## Selecting one of the crystals of space group R3m by its maximum zone-centre phonon frequency without LO shift

The aim is to find, among 10 crystals of space group R3m, a crystal whose maximum zone-centre phonon frequency without LO shift is 523.73 cm⁻¹ within 10.00 cm⁻¹. Each candidate is calculated in turn with MACE-MPA-0 in MACE 0.3.16. For all candidates, the mean atomic mass is known in advance, as listed below.

\begin{tabular}{lr}
\hline
candidate & mean atomic mass (u) \\
\hline
Zr4N3 & 58.1 \\
Al4AsP2N & 32.4 \\
SiGe2Pb & 95.1 \\
Co2NiPt & 92.9 \\
Si13Ge & 31.3 \\
EuTlSeS & 116.8 \\
Al4In3As3P4 & 57.2 \\
Cu5Se2S3 & 57.2 \\
AlBiSbAs & 108.2 \\
Hf4TiCN4 & 83.0 \\
\hline
\end{tabular}

We rely on a trend found in earlier results for crystals of space group R3m. A higher mean atomic mass there mostly comes with a lower maximum zone-centre phonon frequency without LO shift. This trend informs which candidate to try.

1. Candidate 1 is Al4AsP2N. Its maximum zone-centre phonon frequency without LO shift is 661.36 cm⁻¹.
2. The value lies above the target. The next choice is Zr4N3, with a higher mean atomic mass of 58.1 u. It gives 519.39 cm⁻¹.

This value is within the tolerance. The search ends with this crystal, after two runs.